This search goes through 11 crystals that contain phosphorus to find one with a Young's modulus of 79.79 GPa, within 8.00 GPa. Candidates are calculated one by one with PET-OMat-S, using UPET 0.3.1. The following table gives the formation energy of the candidates, taken from earlier calculations.

| candidate | structure | formation energy (eV/atom) |
|---|---|---|
| WP | I4_1md | −0.3720 |
| Al2In4Sb3P3 | Cm | −0.1820 |
| In2SbP | R3m | −0.1158 |
| Al5As3P2 | R3m | −0.5305 |
| Cd2Sn2As3P | C2 | −0.1178 |
| AlIn5As3P3 | Cm | −0.2630 |
| Mg2Si2AsP3 | C2 | −0.3975 |
| Cu3PS3 | R3c | −0.1432 |
| In4SbAsP2 | C2 | −0.1741 |
| Ti2PN | R-3m | −1.3427 |
| Ni2PBr | P-4m2 | −0.1063 |

For crystals that contain phosphorus, earlier results give a useful rule: when the formation energy is higher, the Young's modulus is mostly lower. The choice below follows this rule.

First, Ti2PN is calculated. The result is a Young's modulus of 262.70 GPa. To lower the result, we choose a higher formation energy. The candidate Al5As3P2 (−0.5305 eV/atom) gives 106.75 GPa. From the last two results, a straight line points to a formation energy near −0.3901 eV/atom. Mg2Si2AsP3 is nearest among those left, with −0.3975 eV/atom, and gives 81.24 GPa. The value is within the tolerance. This crystal is therefore the one sought, and the search ends after three runs.